## Search among crystals with the rock-salt structure that contain tellurium for a given elastic constant C11

Among 9 crystals with the rock-salt structure that contain tellurium, one with an elastic constant C11 of 87.00 GPa, within 4.00 GPa, was sought by calculating candidates in sequence with VASP 6.6.1 and PBEsol.

I list below the formation energy of the candidates, as known from earlier calculations.

| candidate | formation energy (eV/atom) |
|---|---|
| BaTe | -1.792 |
| SnTe | -0.292 |
| CaTe | -1.654 |
| ScTe | -1.151 |
| SrTe | -1.735 |
| FeTe | 0.346 |
| EuTe | -1.704 |
| LuTe | -1.144 |
| MgTe | -0.824 |

Earlier results show a tendency among crystals with the rock-salt structure that contain tellurium: a higher formation energy mostly goes with a higher elastic constant C11. This served as a guide for the choice.

I began with EuTe, which gave 112.56 GPa. As the result was above the target, the next candidate needed a lower formation energy. BaTe, with -1.792 eV/atom, gave 78.30 GPa. To bring the value up, I chose SrTe, whose formation energy is higher at -1.735 eV/atom. Its result was 86.22 GPa. This crystal is the one that was sought, and the search ended after three runs.